**Lu (hcp): determination of the pressure that yields a target lattice parameter c**

This section describes a search for the pressure that brings the lattice parameter c of Lu (hcp) to 5.471 Å, with a tolerance of 0.003 Å. All runs use PBE in GPAW 26.7.0. Runs are restricted to the settings 0, 0.5, 1 and 1.5 GPa.

The first run is made at 1.5 GPa and gives 5.412 Å. Because pressure usually shortens the lattice parameters and the current value is too low, 1 GPa is chosen for the next run. It yields 5.431 Å. A linear estimate places the target at about -0.05 GPa. Since 0 GPa is the nearest setting available, the next run is made there, with a result of 5.471 Å. The target is thereby met within the tolerance, so no further runs are made.